The question is at which biaxial strain in the (001) plane the maximum zone-centre phonon frequency without LO shift of RuAs2 (Pnnm) reaches 315.2 cm⁻¹, within 1.0 cm⁻¹. I answered it with PBEsol calculations in VASP. Settings other than -1, 0, +1 and +2 % cannot be run.

I started at +2 %, which gives 287.3 cm⁻¹. With the first run at the limit of the range giving a value that was too low, every remaining setting lies on one side of it. Next in line was 0 %, which gave 305.8 cm⁻¹.

The linear estimate from the last two runs is about -1.0 %. The closest setting available is -1 %, giving 315.1 cm⁻¹. That is close enough to 315.2 cm⁻¹, so no further runs are needed.

The runs above, in the order they were done:

```
strain (%)  max. phonon at Γ, no LO shift (cm⁻¹)
2                                          287.3
0                                          305.8
-1                                         315.1
```